Which strain along [100] under uniaxial stress gives TiGeO4 (P2_1/c) a volume per atom of 9.73 Å³, within 0.01 Å³? Runs with rigid-ion Morse in LAMMPS settle the question. Calculations are available only at the following settings: -4.5, -3, -1.5 and 0 %.

Starting at -3 %, the value comes out as 9.79 Å³. The result is too high, and because stretching a crystal usually gives it more volume, the next setting is -4.5 %. It yields 9.72 Å³. This is within the tolerance, which ends the search after two runs. Interpolation between the runs places exactly 9.73 Å³ at about -4.29 %.